**Finding a target elastic constant C12 among crystals of space group P3m1**

Which of 10 crystals of space group P3m1 has an elastic constant C12 of 39.5 GPa, within 4.0 GPa? The elastic constant C12 is calculated for one candidate at a time, with PET-OMat-S+D3(BJ) in UPET 0.3.1. For each candidate, the mean nearest-neighbour distance has already been calculated. These values are collected in the following table.

```
candidate,mean nearest-neighbour distance (Å)
Ga5InSb3As3,2.55
YScInN3,2.31
GaInS2,2.44
YScGaN3,2.24
HgCdTe2,2.83
Ga4TeSe3,2.49
YScAlN3,2.21
Ca2BiI,3.11
ZrVSnS6,2.50
Al2In2Se3S,2.53
```

Earlier results for crystals of space group P3m1 show that those with a larger mean nearest-neighbour distance mostly have a lower elastic constant C12. This guides the choice of the next candidate. The calculation for Ca2BiI, the first candidate, yields 15.9 GPa. The result falls short of the target. The next candidate therefore has a smaller mean nearest-neighbour distance: Ga5InSb3As3 (2.55 Å), which gives 39.9 GPa. The result falls within the tolerance, and the search among the crystals stops here after two runs.